The task is to find, among 10 crystals of space group P3m1, a crystal with a band gap of 1.8 eV within 0.1 eV. We use HSE06 in VASP 6.6.1 and treat the candidates one by one. The table below lists the mean nearest-neighbour distance for every candidate, taken from earlier calculations.

```
candidate    mean nearest-neighbour distance (Å)
Al3Ga2InAs6                               2.4734
Al3Ga2InN6                                1.9181
Al5InAs6                                  2.4728
Si3SnO8                                   1.6249
MgZnPbSe3                                 2.6020
GaBN2                                     1.6490
Al3Ga2InP6                                2.3821
Al3Ga2InSb6                               2.6809
MgBeCd2Te4                                2.6789
AlAgS2                                    2.4115
```

The choice of the next candidate follows a trend seen in earlier results for crystals of space group P3m1: a larger mean nearest-neighbour distance mostly comes with a smaller band gap.

For AlAgS2, our first candidate, the calculation yields 2.9 eV. Too high a value calls for a larger mean nearest-neighbour distance. With 2.6809 Å, Al3Ga2InSb6 fits, and its calculation yields 0.6 eV. A linear estimate from the last two results places the target near a mean nearest-neighbour distance of 2.5403 Å. We take MgZnPbSe3, the closest of those left at 2.6020 Å, and obtain 1.8 eV. The result meets the target of 1.8 eV, so this crystal is the one sought.